Screening crystals that contain selenium for their band gap

Which of 12 crystals that contain selenium has a band gap of 2.9 eV, within 0.1 eV? To find out, the band gap is calculated with HSE06 in VASP for one candidate at a time. These calculations start from structures relaxed with r2SCAN, not with the method used for the properties themselves. For every candidate we already know the mean atomic mass, as given in the following table.

| candidate | structure | mean atomic mass (u) |
|---|---|---|
| WSe3 | P4/nmm | 105 |
| GeSn3Se4 | I4/mmm | 93 |
| ZrZnCu2Se4 | Aem2 | 75 |
| Zn4SeS3 | Pmm2 | 55 |
| Ba2ZrTiSe6 | Fm-3m | 89 |
| AlAgSiTe3Se | P1 | 89 |
| CuPSe | Pnma | 58 |
| Ga4Te2SeS3 | Cm | 71 |
| MgHg2Se2S | P3m1 | 103 |
| Sc2GeTe3Se | Imm2 | 89 |
| MgBe3Se4 | P-43m | 46 |
| Ag2HgSnSe2S2 | Fmm2 | 95 |

The search is guided by a trend seen in earlier results for crystals that contain selenium, namely that those with a higher mean atomic mass mostly have a smaller band gap. Starting with WSe3, we obtain a band gap of 0.0 eV. To raise the value, the next candidate is CuPSe, with a lower mean atomic mass, namely 58 u. Its result is 0.0 eV. This is too low, so the next candidate should have a lower mean atomic mass. We take MgBe3Se4, with a mean atomic mass of 46 u, and obtain 3.7 eV. A straight line through the last two results puts the target at a mean atomic mass of about 49 u. Of the candidates left, Zn4SeS3 comes nearest, at 55 u, and it gives 3.0 eV. This crystal therefore meets the target of 2.9 eV within the tolerance, and the search ends after four runs.